**Searching crystals that contain fluorine for a target maximum zone-centre phonon frequency without LO shift**

One at a time, 12 crystals that contain fluorine are calculated with SevenNet-0+D3(BJ) in SevenNet until one gives a maximum zone-centre phonon frequency without LO shift of 284 cm⁻¹ within 30 cm⁻¹. As a starting point, the table below gives the volume per atom of each candidate from earlier calculations.

```
candidate  structure  volume per atom (Å³)
KNaF2           R-3m                  15.5
ZnSnF6            Pm                  13.1
NaCdCO3F       P-6m2                  13.4
Ca2NF          P-3m1                  15.5
Na2PdF6        Fm-3m                  13.7
K2HgF4        I4/mmm                  19.9
AgBF4           Cmcm                  13.7
RbKBi2F8        P2/m                  17.8
AlAuF4          Cmmm                  14.3
SrCa2SnF8       P4mm                  15.3
CsNaF2          R-3m                  19.3
RbBF4           Cmcm                  18.0
```

Among crystals that contain fluorine, a larger volume per atom has mostly gone with a lower maximum zone-centre phonon frequency without LO shift in earlier results. The choice of candidates follows this trend.

Starting with AgBF4 yields 1010 cm⁻¹. Since the value is too high, CsNaF2 is tried next, having a larger volume per atom of 19.3 Å³. It yields 265 cm⁻¹. Since this agrees with the target of 284 cm⁻¹, the search ends with this crystal.